The aim was to find which of 9 single layers had an electron affinity of 4.93 eV, within 0.05 eV. The electron affinity was calculated for one candidate at a time with HSE06 in VASP. Before these calculations, the structures were relaxed with PBE. Earlier calculations had already given the band gap for every candidate. These values are shown in the table.

| candidate | band gap (eV) |
|---|---|
| GaP | 2.234 |
| CrBr3 | 3.039 |
| ZnCdI4 | 3.223 |
| PbI2 | 3.275 |
| MgZnCd2Cl8 | 5.569 |
| PbCl2 | 4.066 |
| Zr2TeSe3 | 0.881 |
| PbBr2 | 3.637 |
| MnBi2Te2Se2 | 1.365 |

The choice of candidates followed a trend seen in earlier results for single layers: where the band gap was larger, the electron affinity was mostly smaller. The first candidate was ZnCdI4, with a calculated electron affinity of 3.72 eV. Since the value fell short of the target, Zr2TeSe3 was chosen for its smaller band gap of 0.881 eV. Its result was 5.20 eV. A straight line through the last two results put the target at a band gap of about 1.308 eV. Of the remaining candidates, MnBi2Te2Se2 came nearest (1.365 eV) and gave 4.43 eV. After three runs, no crystal was found. The results and the search rule placed the band gap of the wanted crystal between 0.881 eV and 1.365 eV, and none of the remaining candidates lay in that interval. The nearest value came from Zr2TeSe3, with 5.20 eV.